There are 14 crystals that contain niobium to choose from. The target is a bulk modulus of 290.1 GPa, with a tolerance of 8.0 GPa. The candidates are calculated one after another with PET-OMat-S in UPET. The next table shows one value per candidate. It is the formation energy, taken from earlier calculations.

\begin{tabular}{lrr}
\hline
candidate & structure & formation energy (eV/atom) \\
\hline
Zr2TaNbC2N2 & Pm & -1.133 \\
Nb3Cr3Ga2 & Pmm2 & 0.008 \\
NbV3W2C3 & R3 & -0.379 \\
Nb3P & I-42m & -0.629 \\
HfNbSiC & P4/mmm & -0.098 \\
KNaNbSe2 & P3m1 & -0.647 \\
TaNbAsP & Imm2 & -0.767 \\
TaNb2C3 & Immm & -0.567 \\
Ti3NbSi4 & Pmm2 & -0.458 \\
NbMnSn2 & P2\_1 & 0.063 \\
Hf4Nb2C3N3 & Pm & -1.286 \\
ZrTa2Nb2N5 & R3m & -1.096 \\
Nb2CrN3 & I4/mmm & -0.768 \\
HfNbN2 & Pmmn & -1.430 \\
\hline
\end{tabular}

Earlier results for crystals that contain niobium show a trend. Those with a higher formation energy mostly have a lower bulk modulus. We use this to guide the choice.

The search begins with ZrTa2Nb2N5. Its bulk modulus is 279.2 GPa. This is too low. The next choice is Zr2TaNbC2N2, which has a lower formation energy of −1.133 eV/atom. Its result is 256.4 GPa. The result for Zr2TaNbC2N2 is further from the target than before. The rule of thumb predicted the opposite. So the formation energy does not explain everything. The search continues from here. Since the value is too low, the search moves to a lower formation energy. The next candidate is Hf4Nb2C3N3, with −1.286 eV/atom. It gives 251.2 GPa. For Hf4Nb2C3N3, the value went further from the target. This does not fit the rule of thumb. The formation energy alone does not decide the result. I continued the search. Since the value is too low, the search moves to a lower formation energy. The next candidate is HfNbN2, with −1.430 eV/atom. It gives 286.2 GPa. The target of 290.1 GPa is met within the tolerance. The search over crystals took four runs.